At what pressure does SrCaSn2O6 (P4/mmm) reach a minimum direct gap of 2.2 eV, to within 0.1 eV? Calculations with PBEsol in GPAW 26.7.0 can settle this. You can't pick an arbitrary value here. Runs are possible only at 0, 4, 8 and 12 GPa.

The first run, at 0 GPa, gives 1.6 eV.

The first run already used the setting at the end of the range, and the value came out too low. That leaves only the settings on one side to try, so the next run was 8 GPa. It gave 2.2 eV.

That is within the tolerance, so the search stops here.